This protocol describes a search through 12 crystals that contain magnesium for a formation energy of −1.309 eV/atom, within 0.100 eV/atom. The candidates are calculated one by one with SIESTA at the WC level.

For each candidate, the volume per atom is known from previous calculations, as listed here.

| candidate | volume per atom (Å³) |
|---|---|
| Na2Mg2CS (P4mm) | 18.36 |
| Mg3CdSe2S2 (Cm) | 25.43 |
| Mg3CdF8 (C2/m) | 12.18 |
| Na4MgCu (I422) | 27.53 |
| MgSn3O4 (P2_1/m) | 15.62 |
| Mg2ZnCdSeS3 (Cm) | 23.15 |
| Mg3As2P4 (P-43m) | 22.66 |
| Mg3CdSe4 (P-43m) | 27.25 |
| Mg2Cd3Te5 (R3m) | 34.20 |
| MgZn5Te3Se3 (P3m1) | 26.70 |
| MgSc4HfIn2O12 (C2) | 14.10 |
| Mg2PdPt (Heusler) | 15.64 |

For crystals that contain magnesium, earlier results indicate that the formation energy is mostly higher when the volume per atom is larger. The next candidate is chosen with this in mind.

We start with Na4MgCu and obtain a formation energy of 0.187 eV/atom. The result is above the target. We therefore choose a candidate with a smaller volume per atom, namely Na2Mg2CS (18.36 Å³), and obtain −0.259 eV/atom. We are above the target and go to a smaller volume per atom: the calculation for Mg3CdF8, with a volume per atom of 12.18 Å³, yields −3.265 eV/atom. The last two results, on a straight line, point to a volume per atom of roughly 16.20 Å³. Among those left, Mg2PdPt is closest (15.64 Å³). Result: −0.798 eV/atom. Joining the two latest results by a straight line, we expect the target near a volume per atom of 14.92 Å³. We take MgSn3O4, whose volume per atom of 15.62 Å³ is nearest, and obtain −1.613 eV/atom. At this point the protocol stops. The rule we followed, together with the results collected so far, places the volume per atom of the wanted crystal between 15.62 Å³ and 15.64 Å³. No candidate that remains untried has a volume per atom in that interval. The nearest value we obtained was −1.613 eV/atom, for MgSn3O4.